This search targets a density of 5.760 g/cm³ (within 0.006 g/cm³) for InCuSe2 (P-4m2), varying the biaxial strain in the (001) plane. All runs use PBEsol+D3 in SIESTA. Runs can be performed at -2, -1, 0, +1 and +2 %, but not at any intermediate setting.

At 0 %, the first result is 5.817 g/cm³.

Given that stretching a crystal usually lowers its density, we step from a result that is too high to +2 %. There we find 5.764 g/cm³.

The result falls within the tolerance, and no further runs are needed.